For SiGeO4 (Ima2), we look for the pressure that brings the density to 2.699 g/cm³, within 0.040 g/cm³. Each run uses PET-OMat-S in UPET 0.3.1. The settings we can actually compute are 0, 1.5, 3 and 6 GPa, and that is the full list.

The first run, at 0 GPa, gives 2.179 g/cm³. Right now we are too low. Here the physics helps: pressure raises the density. That points us to 3 GPa, which gives 2.828 g/cm³. Since 0 GPa and 3 GPa bracket the target, we go to 1.5 GPa, between the two, and get 2.706 g/cm³. That is within the tolerance, so we stop here after three runs. We can interpolate between the runs to find where exactly 2.699 g/cm³ falls: at about 1.48 GPa.